### Pressure required for a target mean nearest-neighbour distance in InN (wurtzite)

This memo describes a search for the pressure at which InN (wurtzite) has a mean nearest-neighbour distance of 2.1450 Å, within 0.0010 Å. Each run is a calculation with PBE+D3(BJ) in VASP. The available settings are limited to 0, 1.5, 3 and 4.5 GPa, and no runs are possible between or beyond them.

Starting at 0 GPa, the calculation gives 2.1690 Å. The value so far is too high. Since pressure usually brings the atoms closer together, the next run moves to 3 GPa, which gives 2.1530 Å. Drawing a straight line through the last two results gives about 4.5 GPa for the target. The closest setting that can be run is 4.5 GPa. It gives 2.1456 Å. With this result inside the tolerance, the search for 2.1450 Å is complete after three runs.